This search seeks the biaxial strain in the (001) plane for which SrTe (rock salt) has a lattice thermal conductivity at 300 K of 7.08 W/(m K), with a tolerance of 0.10 W/(m K). Each run is a PET-OMat-S calculation performed in UPET 0.3.1. Within this study, a crystal can be evaluated at -0.8, 0, +0.8 and +1.6 % only.

Starting at −0.8 %, one obtains 8.40 W/(m K). The initial calculation was made at an extreme setting and produced a value above the target. This leaves only settings on one side, and the search proceeds to 0 %, for which the result is 7.89 W/(m K). The last two results, joined by a straight line, point to about +1.27 %. Calculation at the nearest available setting, +1.6 %, returns 6.37 W/(m K). A linear estimate from the last two runs places the target near +0.85 %. The closest setting available is +0.8 %, which yields 7.10 W/(m K). The result at +0.8 %, 7.10 W/(m K), is sufficiently close to 7.08 W/(m K). In total, four runs were needed.